At what biaxial strain in the (001) plane does PtSnTe2S2 (P2/m) reach a density of 7.549 g/cm³, within 0.010 g/cm³? Calculations with PET-OMAD-S in UPET can answer that, as follows. Runs can be set up at -1.5, -0.75, 0, +0.75 and +1.5 %, but not at any setting other than these.

I started at 0 %, which gives 7.418 g/cm³. The value so far is too low. Since stretching a crystal usually lowers its density, the next setting to try is -0.75 %, which gives 7.490 g/cm³. Fitting a straight line to the last two runs gives roughly -1.36 %. Taking the nearest available setting, -1.5 %, the result is 7.554 g/cm³. This result is close enough to 7.549 g/cm³, and the search ends after three runs.